Calculations with LAK in VASP are used to identify which of 11 crystals of space group C2/m reaches a density of 4.15 g/cm³, within 0.10 g/cm³. The candidates are treated one at a time. The mean atomic mass is already known for each candidate and is listed in the following table.

```
candidate,mean atomic mass (u)
MoPb2O5,74
HfTiSn2O8,49
ZnGe2O3,43
YAl5N6,26
TiSi3O8,22
NbAlO4,31
Mg2Sb2O7,37
Sc2Sn2O7,40
Li5TaO5,27
Mg6TeSe5,56
Ti2SiGe,49
```

Previous results for crystals of space group C2/m reveal that the mean atomic mass and the density tend to rise together, those with a higher mean atomic mass mostly having a higher density. This helps to narrow the search. The first calculation, for YAl5N6, yields 4.48 g/cm³. The last result lies above the target, which points to a crystal with a lower mean atomic mass. TiSi3O8, at 22 u, produces 4.22 g/cm³. The result identifies this crystal as the one sought, which concludes the search.